Problem: among 9 crystals that contain hafnium, find one with a formation energy within 0.100 eV/atom of -0.782 eV/atom. Method: PBE, in VASP, calculating one candidate after another. The table below lists the candidates with their mean atomic mass, which is already known.

| candidate | mean atomic mass (u) |
|---|---|
| HfTi3MoN5 (R3m) | 48.81 |
| Hf2SnN4 (Imma) | 75.96 |
| CaHfTeO2 (I4mm) | 75.63 |
| Hf4Co4Si7 (I4/mmm) | 76.42 |
| CaLa2Hf (P-3m1) | 124.10 |
| HfW3C4 (P-43m) | 97.26 |
| Hf2TiNbSi8 (Pmm2) | 60.20 |
| SrHf2PbO6 (P4mm) | 74.78 |
| HfGaRh (P-62m) | 117.04 |

Among crystals that contain hafnium, a higher mean atomic mass mostly goes with a higher formation energy, according to earlier results. This helps us choose the next candidate.

Our first choice is CaLa2Hf, which gives 0.206 eV/atom. Too high. We therefore choose HfW3C4, whose mean atomic mass is lower (97.26 u), and find 0.220 eV/atom. For HfW3C4 the result moved the wrong way. The mean atomic mass is a useful guide but not a complete one, so we continue. We are above the target, so we move to SrHf2PbO6, with a lower mean atomic mass of 74.78 u. Its result is -2.972 eV/atom. We are below the target, so we move to Hf4Co4Si7, with a higher mean atomic mass of 76.42 u. Its result is -0.790 eV/atom. This crystal meets the requirement, and we stop here after four runs.